Finding the biaxial strain in the (0001) plane that gives Al2GaInO6 (R3) a chosen mean nearest-neighbour distance

For Al2GaInO6 (R3), the goal is a mean nearest-neighbour distance of 1.9169 Å, with a tolerance of 0.0007 Å. The setting to vary is the biaxial strain in the (0001) plane, and each run is a MACE-MPA-0 calculation in MACE 0.3.16. The available runs cover -0.5, 0, +0.5 and +1 % and nothing in between.

The first run, at +0.5 %, gives 1.9269 Å.

So far the result is too high, and stretching a crystal usually moves its atoms apart. That points the search toward -0.5 %, where the value becomes 1.9170 Å.

With the target reached within the tolerance, no further runs are needed. In total the search took two runs.